### Determination of the biaxial strain in the (0001) plane at which Sc3InO6 (R3) attains a target strain normal to the plane

The biaxial strain in the (0001) plane at which the strain normal to the plane of Sc3InO6 (R3) reaches 2.0 %, within 0.2 %, was sought by calculations at the PBEsol level with SIESTA. Only the settings -2, -1, +1 and +2 % can be used for the runs.

The first run, at +2 %, gave -1.9 %. So far the result is too low. It is known that a crystal that is stretched in a plane usually gets thinner across it. Accordingly, +1 % is chosen as the next setting, and -1.0 % is obtained. The last two results, joined by a straight line, place the target at about -2.3 %. At -2 %, the nearest setting available, 2.0 % was obtained. This lies within the tolerance, and the search is ended.

The following table lists every run in the sequence in which it was carried out.

| strain (%) | normal strain (%) |
|---|---|
| 2 | -1.9 |
| 1 | -1.0 |
| -2 | 2.0 |